## Exercise: tuning the density of Ca2N (R-3m) through the pressure

Our target is a density of 2.243 g/cm³ for Ca2N (R-3m), with a tolerance of 0.010 g/cm³. The quantity to vary is the pressure. Calculations are done with MS2 in VASP 6.6.1. Runs are possible only at the settings 0, 1.5, 3 and 4.5 GPa.

At 0 GPa, the calculation gives 2.152 g/cm³. The value so far is too low. We know that pressure raises the density. This tells us which side to search. The next setting is 1.5 GPa, and it gives 2.240 g/cm³. This is within the tolerance. The search ends here.